**Matching a set work function within films that contain zirconium**

One candidate at a time, the work function of 16 films that contain zirconium is calculated with r2SCAN in VASP 6.6.1 until one comes to 4.1 eV, within 0.1 eV.

Candidates and their mean nearest-neighbour distance, from prior calculations:

| candidate | crystal structure | film | mean nearest-neighbour distance (Å) |
|---|---|---|---|
| Zr2Rh(101) | I4/mcm | 10.5 Å | 2.682 |
| ZrC(001) | rock salt | 9.3 Å | 2.299 |
| ZrHf3N4(010) | C2/m | 8.0 Å | 2.159 |
| ZrCuSiP(100) | P4/nmm | 3.6 Å | 2.371 |
| Zr2Ti2C3N(11-20) | R-3m | 6.3 Å | 2.061 |
| MgZr(11-20) | R-3m | 6.1 Å | 2.937 |
| ZrSi(001) | Pnma | 10.6 Å | 2.574 |
| ZrTiNbN3(110) | I4mm | 8.8 Å | 2.122 |
| ZrTiN2(11-20) | R-3m | 9.3 Å | 2.096 |
| ZrHf4N5(010) | Immm | 6.8 Å | 2.195 |
| ZrAl2(10-10) | P6_3/mmc | 4.6 Å | 2.723 |
| ZrTiSi3Ge(100) | C2 | 4.3 Å | 2.484 |
| ZrHfN2(010) | Pmmn | 6.8 Å | 2.197 |
| Zr3Al(0001) | P6_3/mmc | 10.0 Å | 2.981 |
| ZrHf2CN(11-20) | R3m | 4.9 Å | 2.113 |
| Zr2AsN(110) | P4/mmm | 7.6 Å | 2.352 |

Trend from earlier results, limited to films that contain zirconium: larger mean nearest-neighbour distance, mostly larger work function. Candidates are picked accordingly. Starting with Zr2AsN(110) gives a work function of 3.4 eV. Too low. The next choice is Zr2Rh(101), whose mean nearest-neighbour distance is larger at 2.682 Å. It yields 3.7 eV. To bring the value up, MgZr(11-20) is taken next, with a larger mean nearest-neighbour distance of 2.937 Å. It gives 3.4 eV. The result for MgZr(11-20) moved away from the target, against the rule of thumb. Mean nearest-neighbour distance alone does not decide the outcome. The search continues. Since the value is below the target, a candidate with a larger mean nearest-neighbour distance follows: Zr3Al(0001), at 2.981 Å. Result: 4.0 eV. It matches the target of 4.1 eV. Search complete after four runs.